## The share of S replaced by Se required for a given lattice parameter a of NaCu4S4 (P-3m1)

Calculations with r2SCAN in GPAW 26.7.0 are used to find the share of S replaced by Se at which the lattice parameter a of NaCu4S4 (P-3m1) comes to 3.8498 Å, allowing a deviation of 0.0100 Å. Calculations can be performed only at the following settings: 0, 25, 50, 75 and 100 %.

The search begins at 100 %, where the value obtained is 4.0028 Å.

A value that is too high at the extreme setting used first confines the search to one side. Accordingly, the next run is made at 75 % and gives 3.9598 Å.

A linear estimate from the last two results places the target near 11 %. The run is therefore made at 0 %, the closest setting available, and yields 3.8079 Å.

A straight line through the last two runs reaches the target at about 21 %. The nearest available setting is 25 %, which gives 3.8488 Å.

It agrees with the target of 3.8498 Å within the tolerance, which concludes the search.